This section looks for the pressure at which the volume per atom of Na2Au2TeSe (P4mm) comes to 22.6 Å³ (to within 0.1 Å³). The calculations use PBEsol in GPAW. The choice of settings is limited to 0, 0.5, 1 and 1.5 GPa, and no further values can be calculated.

Starting at 0 GPa, we obtain 22.9 Å³. The value so far is too high. Since pressure lowers the volume per atom, the next setting to try is 1 GPa, which gives 22.3 Å³. Drawing a straight line through the last two results, we expect the target at about 0.50 GPa. The nearest setting we can use is 0.5 GPa. It gives 22.6 Å³. Since this is close enough to 22.6 Å³, the search ends at this point.